Goal: find which of 11 crystals of space group P4/mmm has a density of states near the Fermi level of 0.96 states/eV per atom, within 0.03 states/eV per atom. We calculate the density of states near the Fermi level one candidate at a time with rSCAN in Quantum ESPRESSO. We take structures that were relaxed beforehand with PBEsol, not with the method of these calculations. The table below gives the mean atomic mass, known in advance, for each candidate.

| candidate | mean atomic mass (u) |
|---|---|
| Mn2FeNi | 56 |
| Fe6NiPt | 74 |
| Y2PCl3 | 53 |
| MnFe3 | 56 |
| NiSi | 43 |
| Ta3Ru2 | 149 |
| TaNbCo6 | 78 |
| Al3Cu | 36 |
| MnCo | 57 |
| SrCaPI | 71 |
| NiPtMo6 | 104 |

The choice follows a trend from earlier results: in crystals of space group P4/mmm, the mean atomic mass and density of states near the Fermi level mostly rise together, so a higher mean atomic mass points to a higher density of states near the Fermi level. We begin the search at NiSi, which yields 0.38 states/eV per atom. Too low. We pick TaNbCo6 with a higher mean atomic mass of 78 u and obtain 0.83 states/eV per atom. We need a higher value and turn to NiPtMo6, with a higher mean atomic mass of 104 u. It returns 0.77 states/eV per atom. NiPtMo6 goes the wrong way despite its mean atomic mass. The mean atomic mass alone does not decide the outcome, and the search goes on. Since the value is too low, we try Ta3Ru2, which has a higher mean atomic mass (149 u). Result: 0.94 states/eV per atom. This is the crystal we want, and the search ends.